## Finding the biaxial strain in the (001) plane that gives C (diamond) a chosen phonon-limited electron mobility at 300 K

The aim here is to find the biaxial strain in the (001) plane that gives C (diamond) a phonon-limited electron mobility at 300 K of 1990.06 cm²/(V s), within 4.00 cm²/(V s). All runs use PBEsol, in Quantum ESPRESSO. The mobility also draws on other calculations: HSE06 bands from VASP, and GGA electron–phonon couplings from Quantum ESPRESSO. Values can be obtained at -2.25, -1.5, -0.75 and 0 %, but not in between.

Starting at 0 %, the value is 1905.06 cm²/(V s). The opening run used the extreme setting at one end. Its result was too low. So the search moves inward to -1.5 %. This gives 1961.17 cm²/(V s). A straight line through the last two points crosses the target at about -2.27 %. The run at -2.25 %, the nearest setting, gives 1989.95 cm²/(V s). This meets the target of 1990.06 cm²/(V s) within the tolerance. The search is complete.